Screening crystals that contain oxygen for a given refractive index

Using PBEsol in the unnamed plane-wave code, I calculate the refractive index of one candidate at a time, looking among 11 crystals that contain oxygen for a value of 1.6 within 0.1. For each candidate, the minimum direct gap is already known from earlier calculations:

```
candidate,structure,minimum direct gap (eV)
YAlCO,P6_3mc,2.1
LaLuO3,P-6m2,2.0
MgP2O6,C2/m,5.2
Nb2MoO8,Cmm2,1.7
TiO2,Pbca,2.3
LuYSc2O6,Imm2,3.4
ScInO3,Cm,2.5
BaCaTi2O6,P4mm,2.3
YAlO3,P6_3/mmc,3.9
GeO2,P6_222,3.2
TiO2,Fd-3m,3.3
```

Among crystals that contain oxygen, a larger minimum direct gap has mostly gone with a lower refractive index in earlier results. This guides which candidate I try next.

Starting with BaCaTi2O6, I obtain 2.5. Above the target, so the next candidate should have a larger minimum direct gap. MgP2O6, at 5.2 eV, gives 1.7. This is the crystal I was looking for, so the search ends here.